The question addressed is which of 11 crystals that contain sulfur has a band gap of 1.58 eV, within 0.07 eV. The band gap is calculated one candidate at a time with PBE+D3(BJ) in Quantum ESPRESSO 7.5. Relaxation of the crystal structures was carried out earlier with PBE. Each candidate is listed below with its mean atomic mass, which was known beforehand.

| candidate | structure | mean atomic mass (u) |
|---|---|---|
| Mg4TeSe2S | P3m1 | 52 |
| La2CdS4 | spinel | 74 |
| ZnS | wurtzite | 49 |
| ZnCdSeS | P3m1 | 72 |
| Cd3HgSe2S2 | Pmm2 | 95 |
| Zn3HgSe2S2 | Pmm2 | 77 |
| Cd5Se2S3 | R3m | 82 |
| Hg2SeS | P3m1 | 128 |
| CsAgH4SO5 | Cm | 30 |
| Na2BiSbSeS3 | Imm2 | 69 |
| Mg3HgSe2S2 | Pmm2 | 62 |

In choosing candidates, use is made of earlier results for crystals that contain sulfur, in which a smaller band gap was mostly found where the mean atomic mass was higher.

A first calculation was made for CsAgH4SO5, giving 3.03 eV.

That is too high, so the next candidate should have a higher mean atomic mass: Na2BiSbSeS3, with a mean atomic mass of 69 u. It gives 0.36 eV.

Drawing a straight line through the last two results gives a mean atomic mass of about 51 u for the target. Among those left, Mg4TeSe2S (52 u) is nearest, and it yielded 1.58 eV.

With this result, the crystal sought is identified, and the search is stopped.